### Which of the crystals that contain gadolinium has the wanted formation energy

The target is a formation energy of -3.41 eV/atom, within 0.10 eV/atom, and the candidates are 13 crystals that contain gadolinium. Calculations with SevenNet-0 in SevenNet 0.13.0 are run for one of them at a time. From earlier calculations we already know the volume per atom of every candidate. They are collected here.

```
candidate            volume per atom (Å³)
Gd3GaO6 (Cm)                       15.686
GdGa3O6 (C2/m)                     12.945
GdMn2AlAs (I4mm)                   16.752
GdPtBi (P4_2/mmc)                  26.701
GdZn2 (cubic Laves)                19.522
GdScTe2 (R-3m)                     27.857
GdY3Al4O12 (Pm)                    10.532
Gd2Zn17 (R-3m)                     16.274
Gd3SnC (Pm-3m)                     24.293
ThGd (CsCl type)                   31.863
LaGdO3 (P3m1)                      15.550
GdMg2 (cubic Laves)                26.412
SrGdCu10 (P6/mmm)                  15.550
```

For crystals that contain gadolinium, earlier results suggest that where the volume per atom is larger, the formation energy is mostly higher as well. That points us toward the next candidate.

The first candidate is GdMg2, and its formation energy comes out as -0.10 eV/atom. That is too high, so we turn to a crystal with a smaller volume per atom: GdY3Al4O12, whose volume per atom is 10.532 Å³. It gives -3.34 eV/atom. With this crystal the target of -3.41 eV/atom is met, and the search ends after two runs.